### GdNi5 (P6/mmm): finding the strain along [11-20] under uniaxial stress that gives a target density

Using MACE-MPA-0 in MACE, we searched for the strain along [11-20] under uniaxial stress at which GdNi5 (P6/mmm) has a density of 9.111 g/cm³, within 0.010 g/cm³. Only -3, -1.5, 0, +1.5 and +3 % are available as settings for the runs.

At +3 %, the result is 8.947 g/cm³. It is known that stretching a crystal usually lowers its density. The result so far was too low, so the next setting was 0 %. This gave 9.061 g/cm³.

A straight line through the last two runs reaches the target at about −1.3 %. The nearest available setting is −1.5 %, which gives 9.116 g/cm³. This is within the tolerance, and the search ends.